At what share of I replaced by Br does RbI (rock salt) reach an entropy at 298 K of 56.18 J/(K·mol of atoms), to within 0.30 J/(K·mol of atoms)? Calculations with PBEsol in VASP 6.6.1 can settle this. You can't pick an arbitrary value here. Runs are possible only at 0, 25, 50, 75 and 100 %.

The run at 25 % is the starting point, and it yields 58.72 J/(K·mol of atoms). Too high, but a single run doesn't show the trend. A second run at 50 % gives 57.68 J/(K·mol of atoms). Drawing a straight line through the last two points puts the target near 86 %. The closest setting I can use is 75 %, and it gives 56.12 J/(K·mol of atoms). That meets the target within the tolerance, and the search ends here.

The table below lists every run from above in the order it was carried out.

```
share replaced (%)  entropy at 298 K (J/(K·mol of atoms))
25                                                  58.72
50                                                  57.68
75                                                  56.12
```